**HgO (rock salt): change in volume per atom against pressure**

For HgO (rock salt), the change in volume per atom depends on the pressure. This search finds the pressure that gives a change in volume per atom of -2.8 %, within 0.3 %. The calculations are done with MS1 in VASP. Calculations are restricted to the settings 4, 8, 12 and 16 GPa.

The starting setting is 8 GPa. The calculated value there is -5.4 %. The result lies below the target. The direction of change is not yet known. The next run, at 16 GPa, gives -9.5 %. A linear estimate from the last two runs puts the target near 2.9 GPa. The closest setting that can be used is 4 GPa. It gives -2.9 %. The result -2.9 % at 4 GPa meets the target. In total, three runs were made.